Finding a crystal with a wanted band gap among crystals that contain antimony

We search 11 crystals that contain antimony for a band gap of 0.289 eV, within 0.030 eV. Candidates are calculated one by one with HSE06 in the unnamed code. Before these calculations, each structure was relaxed with PBE+D3(BJ).

The candidates and their known mean atomic mass are as follows.

```
candidate               mean atomic mass (u)
BiSbTe2Se (R3m)                          133
Sr2CaCu2Sb2O8 (I4/mmm)                    48
AlB3Sb2P2 (Pmm2)                          46
Sb2TeSeS (R3m)                            96
Sb2S3 (C2/m)                              68
B4SbN3 (Pmm2)                             26
BiSbTe3 (Cm)                             143
Bi2Sb2Te5Se (Cm)                         138
AlB2Sb3 (P-6m2)                           69
BiSbTe3 (P2_1/m)                         143
Sr2CaFe2Sb2O8 (I4/mmm)                    47
```

In crystals that contain antimony, a higher mean atomic mass tends to come with a larger band gap. Earlier results show this, and it steers the next pick. The first calculation, for Bi2Sb2Te5Se, gives a band gap of 0.395 eV. This lies above the target. We move to a lower mean atomic mass and pick BiSbTe2Se (133 u). It gives 0.272 eV. The target was 0.289 eV, and this crystal meets it. We stop after two runs.